Which of 16 selenium-doped crystals that contain sulfur comes to a gap between filled and empty levels of 0.531 eV, within 0.060 eV? Calculations with r2SCAN+D3(BJ) in the unnamed plane-wave code, made one candidate at a time, answer this. I list below the change in volume per atom of the candidates, as known from earlier calculations.

| candidate | crystal structure | defect | change in volume (%) |
|---|---|---|---|
| CuCSN | R3m | Se-doped, cell of 32 atoms | 1.78 |
| Zn2In2S5 | R3m | Se-doped, cell of 36 atoms | 0.63 |
| Mo4Te3S5 | P3m1 | Se-doped, cell of 48 atoms | 0.46 |
| TiS2 | CdI2 type | Se-doped, cell of 27 atoms | 0.90 |
| Sb2S3 | Pnma | Se-doped, cell of 40 atoms | 0.90 |
| CdCu2SiS4 | Pmn2_1 | Se-doped, cell of 32 atoms | 1.04 |
| SiS2 | CdI2 type | Se-doped, cell of 54 atoms | 0.58 |
| Bi3Te2S | P-3m1 | Se-doped, cell of 48 atoms | -0.55 |
| HfS2 | CdI2 type | Se-doped, cell of 27 atoms | 0.82 |
| InSbS | C2/m | Se-doped, cell of 36 atoms | 0.50 |
| InSbTe2S | R3m | Se-doped, cell of 35 atoms | -0.28 |
| Sc2S3 | Fddd | Se-doped, cell of 40 atoms | 0.56 |
| WS2 | P6_3/mmc | Se-doped, cell of 24 atoms | 0.94 |
| WMoS4 | Cm | Se-doped, cell of 36 atoms | 0.69 |
| ZrHfTiS6 | P3m1 | Se-doped, cell of 36 atoms | 0.51 |
| Mo2SBr2 | Cmcm | Se-doped, cell of 30 atoms | -1.67 |

Earlier results for selenium-doped crystals that contain sulfur show that those with a larger change in volume per atom mostly have a larger gap between filled and empty levels, and I used this to guide the choice. I began with Se-doped Bi3Te2S, which gave 0.021 eV. To bring the value up, I chose Se-doped InSbTe2S, whose change in volume per atom is larger at -0.28 %. Its result was 0.498 eV. The calculation for Se-doped InSbTe2S gave 0.498 eV, which meets the target of 0.531 eV.